At what biaxial strain in the (0001) plane does Mo2TeS3 (P-6m2) have a volume per atom of 18.17 Å³, within 0.06 Å³? This is determined by calculation, using PBE+D3(BJ) in VASP 6.6.1. Calculations can only be run at the following settings: -2, -1, 0, +1 and +2 %.

The first run, at 0 %, gives 18.77 Å³.

Because stretching a crystal usually gives it more volume, a value that is too high points towards −2 %. That setting is run next and yields 18.18 Å³. This meets the target of 18.17 Å³ within tolerance. The search is complete after two runs.